To identify a crystal with a Young's modulus of 363.0 GPa (tolerance 20.0 GPa) among 16 crystals that contain titanium, candidates were calculated sequentially with r2SCAN in VASP.

Values of volume per atom for each candidate, from earlier calculations, are listed below.

| candidate | volume per atom (Å³) |
|---|---|
| TiSnO3 (P4mm) | 13.219 |
| Ti6AlSnC2 (Fm-3m) | 14.839 |
| TiSF2 (P4/mmm) | 17.553 |
| Ti3GaN4 (Pm-3m) | 9.629 |
| TiC (rock salt) | 10.169 |
| Ti3AlN4 (Pm-3m) | 9.304 |
| TiGaN2 (P4/mmm) | 9.706 |
| TiSiO4 (F-43m) | 20.520 |
| TiMnIrGe (F-43m) | 13.332 |
| Ba2TiMoO6 (Fm-3m) | 12.998 |
| TiCr3N4 (Pm-3m) | 9.209 |
| Ti3AlC (Pm-3m) | 14.507 |
| HfTiCl6 (Fm-3m) | 29.980 |
| TiAu (CsCl type) | 17.301 |
| TiGe2O6 (C2) | 15.083 |
| KLaTi2O6 (P4/mmm) | 11.961 |

Earlier results for crystals that contain titanium show that those with a larger volume per atom mostly have a lower Young's modulus. This guides the choice of candidates.

Ba2TiMoO6 is calculated first and gives 270.9 GPa.

The result falls short of the target. The next candidate has a smaller volume per atom: TiGaN2 (9.706 Å³), which gives 356.4 GPa.

This crystal is the one sought, and the search ends.